This section searches 9 crystals that contain magnesium for one with a maximum zone-centre phonon frequency without LO shift of 281.19 cm⁻¹ to within 20.00 cm⁻¹, calculating the maximum zone-centre phonon frequency without LO shift of each candidate in turn with r2SCAN in VASP. The candidates and their mean nearest-neighbour distance, taken from earlier calculations:

```
candidate  structure  mean nearest-neighbour distance (Å)
MgAu       CsCl type                                2.829
MgAl          P4/mmm                                2.969
MgCd       CsCl type                                3.002
MgIr2Ge      Heusler                                2.637
MgSe             R3m                                2.571
MgSnN2           R3m                                2.047
MgHgO2          R-3m                                2.025
MgScSe2I       I-4m2                                2.671
CsMgSb        P4/nmm                                3.243
```

Among crystals that contain magnesium, a larger mean nearest-neighbour distance mostly goes with a lower maximum zone-centre phonon frequency without LO shift, according to earlier results. The choice of the next candidate follows this trend. Starting with MgHgO2 gives 679.34 cm⁻¹. The result is too high. MgAu, with a larger mean nearest-neighbour distance of 2.829 Å, follows and gives 201.38 cm⁻¹. A straight line through the previous two results gives a mean nearest-neighbour distance of about 2.695 Å for the target. Next is MgScSe2I (2.671 Å), the nearest remaining, with 291.65 cm⁻¹. This is within the tolerance of the target, so this crystal is the one sought.